### Screening crystals of space group C2/m by effective electron mass

Our goal is an effective electron mass of 0.619 mₑ, within 0.020 mₑ, among 8 crystals of space group C2/m. We compute the effective electron mass of one candidate after another with r2SCAN in GPAW 26.7.0. The next table collects the band gap for each candidate, as found in earlier calculations.

| candidate | band gap (eV) |
|---|---|
| ZnPb2O3 | 2.149 |
| LaTaPb2O6 | 2.297 |
| Sc2Al3InN6 | 2.651 |
| Y3In4N7 | 1.614 |
| WMoO6 | 0.627 |
| TlAg3Se2 | 0.659 |
| Ti4Pb2O9F2 | 2.713 |
| YSc2In2N5 | 1.826 |

For crystals of space group C2/m, earlier results link a larger band gap to a larger effective electron mass in most cases. We let this steer the search.

The first candidate is TlAg3Se2. It gives 0.321 mₑ. We need a higher value, so we choose Y3In4N7, with a larger band gap of 1.614 eV. Its result is 0.181 mₑ. Y3In4N7 goes the wrong way. The rule of thumb fails here, and other factors besides the band gap matter. Since the value lies below the target, we move to a larger band gap and take LaTaPb2O6, at 2.297 eV. It yields 0.377 mₑ. Too low. A larger band gap should help, so we try Sc2Al3InN6 (2.651 eV) and get 0.607 mₑ. That value matches the target, 0.619 mₑ, and the search ends after four runs.